Which of these 10 point defects in crystals that contain sulfur reaches a change in volume per atom of 3.7 %, within 0.2 %? Candidates are calculated singly with SevenNet-0+D3(BJ) in SevenNet. From earlier calculations, the candidates have the following values of distance to the site's neighbours.

| candidate | crystal structure | defect | mean distance to neighbours (Å) |
|---|---|---|---|
| ZrHf2Se3S3 | P3m1 | Sb-doped, cell of 36 atoms | 2.901 |
| HfSn3S8 | P2/m | 6.25% As | 2.630 |
| ZrS3 | P2_1/m | 25% V, +2% biaxial strain in the (001) plane | 2.549 |
| ZrSnSe2S2 | P3m1 | 25% As | 2.697 |
| HfSn3SeS7 | R3m | Ga-doped, cell of 48 atoms | 2.506 |
| Sb4SeS5 | Cm | Sn-doped, cell of 30 atoms | 2.850 |
| Zn2SeS | P3m1 | Cl-doped, cell of 32 atoms | 2.547 |
| W4Se5S3 | P3m1 | 6.67% Cl | 2.541 |
| Rb2MnS2 | Ibam | 25% Ba | 3.482 |
| CuInS2 | I-42d | Fe-doped, cell of 32 atoms | 2.265 |

Guide: in earlier results for point defects in crystals that contain sulfur, the change in volume per atom is mostly larger where the distance to the site's neighbours is larger. First, W4Se5S3 with 6.67% Cl. Its change in volume per atom comes out as -0.2 %. Too low, so the next pick has a larger distance to the site's neighbours: Sb-doped ZrHf2Se3S3, 2.901 Å, giving 3.6 %. The search ends here: this crystal is the one sought, after two runs.